## Which biaxial strain in the (001) plane gives C (diamond) the right lattice thermal conductivity at 300 K

Here we're looking for the biaxial strain in the (001) plane that gives C (diamond) a lattice thermal conductivity at 300 K of 2783.1 W/(m K), within 40.0 W/(m K). The calculations are done with PBEsol in VASP. We can only run it at -2, -1, 0, +1 and +2 %, so those are the settings to pick from.

First try: 0 %, which gives 2360.9 W/(m K). We're under the target. To see which way things go, we try +1 %, and that gives 2172.3 W/(m K). If you draw a straight line through the last two points, it reaches the target near -2.2 %. So we go to -2 %, the closest available, and get 2761.7 W/(m K). That lands inside the tolerance around the target of 2783.1 W/(m K), so we stop.